The question is at which biaxial strain in the (001) plane the density of NiSi (Pnma) comes to 5.864 g/cm³, within 0.008 g/cm³. It was answered by calculations with PET-OMat-S using UPET. No settings other than -1.6, -0.8, 0, +0.8 and +1.6 % can be used in the calculations.

The first run, at 0 %, gave 5.946 g/cm³.

The result up to this point was too high. This, together with the fact that stretching a crystal usually lowers its density, led to +1.6 % being calculated next, and 5.866 g/cm³ was obtained. This lies within the tolerance, and the search was ended after two runs.